**Biaxial strain in the (0001) plane and the density of WMo2N3 (P-3m1)**

This entry tracks a search over biaxial strain in the (0001) plane for WMo2N3 (P-3m1). The target is a density of 11.685 g/cm³ within 0.020 g/cm³, and each run uses PET-MAD-S 1.6 in UPET. Of all possible settings, only -1.6, -0.8, 0, +0.8 and +1.6 % can be used in a run.

At -1.6 %, the first calculation returns 11.827 g/cm³. Because stretching a crystal usually lowers its density, a value that is too high means stepping toward 0 %. Result: 11.578 g/cm³.

Drawing a straight line through the two latest results puts the target at about -0.69 %, so -0.8 % is used as the nearest available setting. Result: 11.697 g/cm³. That is within tolerance, so the search stops here.